# Which of the crystals of space group Imm2 meets a target density of states near the Fermi level

One at a time, 10 crystals of space group Imm2 are calculated with LDA in CP2K 2026.2 until one reaches a density of states near the Fermi level of 0.14 states/eV per atom, within 0.01 states/eV per atom.

From earlier calculations, the candidates have the following volumes per atom:

```
candidate  volume per atom (Å³)
Si5GeC4                  11.573
Ga3Bi2P                  26.423
Si2GeSn2                 24.864
Ge3C2                    13.395
Si3Sn2                   24.402
Si4SnC                   17.739
Cd2SnSeS2                21.435
SiGe3Sn2                 24.926
SiGe5Sn4                 25.852
AlIn2As2N                20.624
```

For crystals of space group Imm2, earlier results show volume per atom and density of states near the Fermi level mostly moving in opposite directions. A larger volume per atom therefore points to a lower density of states near the Fermi level.

The first candidate is AlIn2As2N, with a density of states near the Fermi level of 0.09 states/eV per atom.

Below the target. Next is Ge3C2, whose volume per atom is smaller at 13.395 Å³, giving 0.15 states/eV per atom.

This crystal fits the target, and no further candidates are needed.